Searching oxygen interstitials for a wanted defect formation energy

The task is to find, among 15 oxygen interstitials, a crystal whose defect formation energy is -3.623 eV within 0.300 eV. The calculations use r2SCAN in VASP. They are done one candidate at a time. For each candidate, earlier calculations provide the maximum shift of a host atom. These values are collected below.

\begin{tabular}{lrrr}
\hline
candidate & crystal structure & defect & max. shift of a host atom (Å) \\
\hline
IrO2 & P4\_2/mnm & O interstitial, cell of 25 atoms & 0.69 \\
HfO2 & Pca2\_1 & O interstitial, cell of 25 atoms & 0.68 \\
TaNbN & P31m & O interstitial, cell of 28 atoms & 0.09 \\
Ta4C3 & R3m & O interstitial, cell of 29 atoms & 0.07 \\
Ca3LaSi8 & P-4m2 & O interstitial, cell of 25 atoms & 0.36 \\
MgO & wurtzite & O interstitial, cell of 49 atoms & 0.75 \\
ZrHfTa2O8 & Pm & O interstitial, cell of 25 atoms & 0.27 \\
Ta6CN2 & P312 & O interstitial, cell of 28 atoms & 0.06 \\
Si3SnO8 & Cmmm & O interstitial, cell of 25 atoms & 0.70 \\
Ti4CN3 & Cmmm & O interstitial, cell of 33 atoms & 0.31 \\
ZnCdTe2 & P-4m2 & O interstitial, cell of 33 atoms & 0.59 \\
Li14P2N6O3 & P-3 & O interstitial, cell of 26 atoms & 0.61 \\
SiGe3O8 & C2 & O interstitial, cell of 25 atoms & 0.68 \\
BaTiO3 & Pm & O interstitial, cell of 31 atoms & 0.64 \\
Al3In2Sb3P2 & R3m & O interstitial, cell of 31 atoms & 0.44 \\
\hline
\end{tabular}

Earlier results for oxygen interstitials show a trend. Those with a larger maximum shift of a host atom mostly have a higher defect formation energy. We use this to guide the choice. The search begins with the O interstitial in Li14P2N6O3, which gives -0.883 eV. Above the target, so we move to a smaller maximum shift of a host atom. The O interstitial in Ca3LaSi8 (0.36 Å) yields -3.430 eV. That crystal meets the target of -3.623 eV. The search ends after two runs.